Question: which of 12 crystals of space group I4/mmm has a formation energy of -2.149 eV/atom, within 0.100 eV/atom? The formation energy is calculated with PBEsol in Quantum ESPRESSO, one candidate at a time. Below, the mean atomic mass of each candidate, known in advance.

```
candidate      mean atomic mass (u)
Ba4NbRuPb2O12                 67.48
V4Ag5                         82.57
Hf2Cu                        140.18
K3Ca2Cl7                      37.13
Hf4As4C                      113.96
BaSrBi                       144.64
RuGe2                         82.11
Hf4P4C                        94.43
Ba3Mo2O7                      59.66
Hf4Sb4C                      134.78
Sr3Ga2O6                      45.30
Hg5Te4Se                     159.23
```

Among crystals of space group I4/mmm, those whose mean atomic mass is higher have mostly shown a higher formation energy in earlier results. The search uses this as a guide.

The first candidate, Ba3Mo2O7, gives -2.544 eV/atom. The result is too low. Next comes Ba4NbRuPb2O12, whose mean atomic mass is higher (67.48 u). It gives -2.128 eV/atom. This is the crystal that was wanted, and the search ends.